At what biaxial strain in the (11-20) plane does the Debye temperature of BP (wurtzite) reach 1066.3 K, within 1.0 K? We answer this with PBEsol calculations in Quantum ESPRESSO. Only -3.6, -2.4, -1.2 and 0 % can be used as settings for the runs.

A first calculation at -3.6 % yields 1088.0 K. Starting from an extreme setting gave a value above the target. That leaves only the settings on one side, and -1.2 % comes next, at 1077.8 K. That step went the right way but not far enough, so we moved on to 0 %, which gives 1066.4 K. That is within the tolerance of the target, so the search stops here.